Calculations with PET-OMAD-S in UPET are used to find the share of Se replaced by S at which InSbTe2Se (single layer) has a lattice parameter a of 4.155 Å, within 0.002 Å. The set of permitted settings is limited to 0, 33.3, 66.7 and 100 %.

Starting at 0 %, the run returns 4.170 Å.

With the first run at an end of the range and its value too high, only one direction is left to explore. The workflow continues with 33.3 %: 4.155 Å.

The result matches the target 4.155 Å within the tolerance, so no further runs are needed.